The biaxial strain in the (100) plane is sought at which the maximum zone-centre phonon frequency without LO shift of Ca2SiO4 (I4/mmm) comes to 849.61 cm⁻¹, to within 0.80 cm⁻¹. Runs use rigid-ion Morse with LAMMPS 22 Jul 2025. The entries for this crystal cover -1, 0, +1 and +2 % and no other settings.

A first calculation at 0 % yields 844.00 cm⁻¹. Too low so far. A second run at +1 % fixes the direction and gives 838.83 cm⁻¹.

A straight line through the last two runs reaches the target at about -1.1 %. The nearest available setting, -1 %, gives 849.46 cm⁻¹. With this run the target of 849.61 cm⁻¹ is reached within the tolerance, after three runs in all.